Using HSE06 in VASP, we calculate the band gap of 10 crystals that contain indium one after the other until one of them comes within 0.050 eV of 0.856 eV. We start from results that are already available. Earlier calculations give the following values of mean nearest-neighbour distance for the candidates.

```
candidate           mean nearest-neighbour distance (Å)
In2AgAsSe2 (I-4m2)                                2.634
InCdBiTe (R3m)                                    2.878
MgIn2SnAs4 (Aem2)                                 2.609
AlIn3O4 (Amm2)                                    2.009
Ga4InSb4P (I-4)                                   2.545
ZnInCdCuS4 (I-4)                                  2.386
YInS2 (R3m)                                       2.833
In3Ru (P4_2/mnm)                                  2.664
LiIn3P2Te2 (P-4m2)                                2.630
ZnIn2SnP4 (Amm2)                                  2.459
```

In crystals that contain indium, as earlier results show, the band gap mostly decreases as the mean nearest-neighbour distance becomes larger. This served as our guide in the search.

First we calculate ZnInCdCuS4 and obtain 1.814 eV. Too high, so we move to a larger mean nearest-neighbour distance. The candidate In3Ru has 2.664 Å and gives 0.565 eV. A linear estimate from the last two results gives a mean nearest-neighbour distance of about 2.599 Å. The closest remaining candidate is MgIn2SnAs4, at 2.609 Å. It gives 0.685 eV. A straight-line estimate through the latest two results gives a mean nearest-neighbour distance of about 2.531 Å. Of the candidates not yet calculated, Ga4InSb4P lies nearest, at 2.545 Å, and yields 0.863 eV. Since this crystal meets the target, we stop here.